# Which of the crystals that contain potassium meets a target minimum direct gap

Here the question is which of 10 crystals that contain potassium reaches a minimum direct gap of 1.66 eV, within 0.10 eV. We answer it by calculating one candidate after another with PBEsol in VASP 6.6.1. The following table gives the known mean atomic mass of all candidates.

```
candidate,mean atomic mass (u)
KHf2BiO6 (I-42m),70
KMnSb (P4/nmm),72
KInS2 (R-3m),55
KGaSe2 (I-42d),67
KAlAgF5 (Pmmm),34
KSc2AgTe4 (P2/m),93
K4HBr3 (P4/mmm),50
K2BaS2 (P-3m1),56
K2PtI6 (P4/mnc),115
KLaSn2O6 (P4/mmm),51
```

The search draws on a trend among crystals that contain potassium: in earlier results, those with a higher mean atomic mass mostly show a smaller minimum direct gap. The first candidate is K2BaS2, and its minimum direct gap is 2.81 eV. That is too high, so the next candidate has a higher mean atomic mass: KMnSb, at 72 u. It gives 0.67 eV. The linear estimate from the two latest results points to a mean atomic mass near 65 u. The closest remaining candidate is KGaSe2, at 67 u, which yields 1.73 eV. This crystal fits the target of 1.66 eV, and the search concludes after three runs in total.